# LiInO (P4/mmm): adjusting biaxial strain in the (110) plane to reach a prescribed mean nearest-neighbour distance

Calculations with PET-OMAD-S, performed in UPET, are used to determine the biaxial strain in the (110) plane at which the mean nearest-neighbour distance of LiInO (P4/mmm) equals 2.133 Å to within 0.002 Å. Calculations are available only at the following settings: 0, +1.5, +3 and +4.5 %.

The search begins at 0 %, where the result is 2.150 Å. The initial calculation was made at an extreme setting and produced a value above the target. This leaves only settings on one side, and the search proceeds to +1.5 %, for which the result is 2.133 Å. This is within the tolerance around the target, and no further runs are needed. The search required two runs in total.